We want to find the biaxial strain in the (001) plane at which AlBN2 (Pca2_1) has a strain normal to the plane of 1.10 %, to within 0.20 %. The calculations are done with TPSS in VASP 6.6.1. No settings other than -3, -1.5, +1.5 and +3 % can be used for a run.

Run 1 is made at -3 %. Result: 2.26 %. Known from physics: a crystal that is stretched in a plane usually gets thinner across it. With the current value too high, the search moves to -1.5 % and obtains 1.15 %. With this, the target of 1.10 % is met within the tolerance, and the search stops.